**Minimum direct gap of Ca3H2I4 (I4/mmm) as a function of pressure**

At which pressure does the minimum direct gap of Ca3H2I4 (I4/mmm) reach 3.24 eV, within 0.04 eV? r2SCAN calculations in GPAW answer this. Calculations are available only at 0, 1.5, 3 and 6 GPa.

The first run, at 3 GPa, gives 2.78 eV. Too low so far. A second run at 0 GPa fixes the direction and gives 3.25 eV. With this run the target of 3.24 eV is reached within the tolerance, after two runs in all.